The question is at which biaxial strain in the (11-20) plane the mean nearest-neighbour distance of Si3N4 (P6_3/m) reaches 1.745 Å, within 0.001 Å, and PBEsol calculations in VASP are used to find it. Keep in mind that the available settings are limited to 0, +1, +2 and +3 %.

A first calculation at 0 % comes out at 1.737 Å.

The value so far is too low, and since stretching a crystal usually moves its atoms apart, the next setting to try is +2 %, which gives 1.746 Å.

The run at +2 % gives 1.746 Å, which satisfies the target, and the search ends after two runs.